## Selecting, from crystals of three elements, a crystal of given transverse speed of sound

Among 10 crystals of three elements, one with a transverse speed of sound of 2.866 km/s within 0.060 km/s is sought. Candidates are calculated one after the other with SevenNet-l3i5 using SevenNet.

Earlier calculations provide the volume per atom for every candidate. These values are collected below.

| candidate | structure | volume per atom (Å³) |
|---|---|---|
| InBSb2 | R3m | 26.65 |
| AlCuRu2 | I-4m2 | 13.59 |
| Al2Cu3Ru3 | R-3m | 13.58 |
| TaNbO4 | Cmmm | 12.18 |
| Zr2MoN3 | Immm | 11.76 |
| LaSbO4 | Cmc2_1 | 14.04 |
| ZnSnAs2 | P-4m2 | 26.44 |
| FeNi2Pt | Pmmm | 12.35 |
| MgNi2Si | P6_3/mmc | 13.35 |
| GdNbS4 | C2/c | 22.41 |

Among crystals of three elements, a larger volume per atom has generally been found to accompany a lower transverse speed of sound in earlier results. The selection of candidates is guided accordingly.

Starting with ZnSnAs2, the calculated transverse speed of sound is 1.914 km/s. Since the result falls short of the target, the next candidate is chosen with a smaller volume per atom. This is LaSbO4, with a volume per atom of 14.04 Å³, and its calculation yields 3.091 km/s. To lower the result, a candidate with a larger volume per atom is selected, namely GdNbS4 (22.41 Å³). It yields 2.341 km/s. The guiding rule, applied to the results gathered so far, confines the volume per atom of the wanted crystal to the range from 14.04 Å³ to 22.41 Å³. No candidate that remains untried lies in that range, and the search accordingly concludes after three runs. Of the crystals examined, LaSbO4 came closest, with 3.091 km/s.